This section looks for the pressure that gives CsPbI3 (cubic perovskite) a density of 5.99 g/cm³, within 0.05 g/cm³. All runs use LDA in CP2K. Calculations are available only at 0, 2, 4 and 6 GPa.

The starting point is 6 GPa. There the value is 6.28 g/cm³. A result that is too high calls for a change of setting. The change is chosen because pressure raises the density. 2 GPa is taken next. It yields 5.64 g/cm³. The straight line through the last two points gives 4.2 GPa. The nearest possible setting is 4 GPa. There the value is 5.99 g/cm³. The tolerance is met. The search took three runs in total.